Screening crystals that contain zinc by effective electron mass

We now seek, among 14 crystals that contain zinc, a crystal with an effective electron mass of 0.32 mₑ, allowing 0.01 mₑ. The effective electron mass is obtained with PW91 in SIESTA for one candidate after another.

We begin from the minimum direct gap of the candidates, available from earlier calculations and listed below.

| candidate | minimum direct gap (eV) |
|---|---|
| Mg6ZnSe7 (R-3m) | 1.6 |
| LiZnAlF6 (P312) | 6.0 |
| MgZnIn4O8 (F-43m) | 1.4 |
| Zn6SeS5 (P3m1) | 1.7 |
| MgZn3Cd2O6 (Cm) | 0.7 |
| MgZn4S5 (R3m) | 2.3 |
| CdZnS2 (P3m1) | 1.4 |
| KNaZn2F6 (Fm-3m) | 3.9 |
| ScZnAlO4 (R3m) | 3.3 |
| LaZnPO (P4/nmm) | 0.7 |
| MgZnO2 (P-4m2) | 2.0 |
| Mg2Zn2GeO5 (R3m) | 1.2 |
| ZnSiO3 (C2/m) | 2.8 |
| Mg6ZnS7 (R-3m) | 2.3 |

The choice is guided by what earlier results show for crystals that contain zinc: a larger minimum direct gap usually comes with a larger effective electron mass. For LaZnPO, the first candidate, the calculation gives an effective electron mass of 0.25 mₑ. Since the value is too low, the next candidate is MgZnIn4O8, with a larger minimum direct gap of 1.4 eV. Its result is 0.19 mₑ. Contrary to the rule of thumb, MgZnIn4O8 lies further from the target. Evidently the minimum direct gap is not the whole story, and we continue. Since the value is too low, the next candidate is ZnSiO3, with a larger minimum direct gap of 2.8 eV. Its result is 0.31 mₑ. With this, the crystal that matches the target of 0.32 mₑ has been found.